We want to find the biaxial strain in the (0001) plane at which Ta2C (CdI2 type) has a density of 15.412 g/cm³, give or take 0.040 g/cm³. To find it, we run RPBE in VASP. We can only run the calculation at a fixed set of settings, namely -3.6, -2.4, -1.2 and 0 %.

The first run, at 0 %, gives 14.612 g/cm³.
The value so far is too low. We know that stretching a crystal usually lowers its density, so the next setting should lie on the side that corrects this. That points to -2.4 %, which gives 15.128 g/cm³.
If we draw a straight line through the last two runs, it reaches the target at about -3.7 %. The nearest setting we can use is -3.6 %, and that gives 15.398 g/cm³.
That is within the tolerance, so the search ends here, after three runs.